# The pressure at which Mo (bcc) reaches a desired Debye temperature

We look for the pressure that brings the Debye temperature of Mo (bcc) to 474 K, within 1 K, using PBEsol calculations in VASP 6.6.1. We can compute the crystal only at 0, 2.5, 5 and 7.5 GPa.

The first run, at 0 GPa, gives 464 K. The search starts at an extreme setting, and the value there is too low. That leaves only one direction to go. Setting 2.5 GPa comes next and yields 470 K. A linear estimate from the last two results points to about 4.2 GPa. We run the closest setting, 5 GPa, and get 475 K. This one is within the tolerance, and the search finishes.